The task is to find, among 13 point defects in crystals that contain arsenic, one with a defect formation energy of 2.5 eV (within 0.1 eV). Candidates are calculated one by one using PET-OMAD-S+D3(BJ) in UPET.

Earlier calculations give the maximum shift of a host atom for each candidate:

```
candidate     crystal structure                                                                               defect  max. shift of a host atom (Å)
AlIn5As6                     Cm                                    As-on-In antisite (site 1 of 5), cell of 36 atoms                           0.10
AlGa2As3                 Cmc2_1                                           Ga vacancy (site 1 of 2), cell of 23 atoms                           0.36
Al6As3PN2                  P31m                                                  Al-on-As antisite, cell of 36 atoms                           0.48
Ga3AlAs4                   P3m1                                                  Ga-on-Al antisite, cell of 32 atoms                           0.00
PtSbAs                    P2_13                                                  Pt-on-As antisite, cell of 48 atoms                           0.13
Ga4As3P                    Amm2  As vacancy (site 1 of 2), −1.5% biaxial strain in the (001) plane, cell of 47 atoms                           0.50
AlAs                       Pa-3                                                    Al interstitial, cell of 33 atoms                           1.56
GaB3SbAs3                  Pmm2                                     B-on-As antisite (site 2 of 3), cell of 32 atoms                           0.36
AlGa2AsP2                    Cm                                                    Al interstitial, cell of 37 atoms                           0.16
Al4SbAs2P                    Pm                                                    Li interstitial, cell of 33 atoms                           0.13
In2AsP                     Pmm2                                           In vacancy (site 6 of 6), cell of 23 atoms                           0.70
Ga2AsP                      R3m                                  Ga vacancy (next to 1 As and 3 P), cell of 27 atoms                           0.59
Sb2As2Te3Se3                R3m                                           Te vacancy (site 2 of 3), cell of 29 atoms                           0.23
```

Among point defects in crystals that contain arsenic, a larger maximum shift of a host atom has mostly gone with a higher defect formation energy in earlier results. That guides the choice here.

1. Candidate one is the In vacancy in In2AsP, which gives 3.1 eV.
2. That is too high, so next is a crystal with a smaller maximum shift of a host atom. This is the Al-on-As antisite in Al6As3PN2, at 0.48 Å, and it gives 2.5 eV.

This is the one. No further candidates are needed.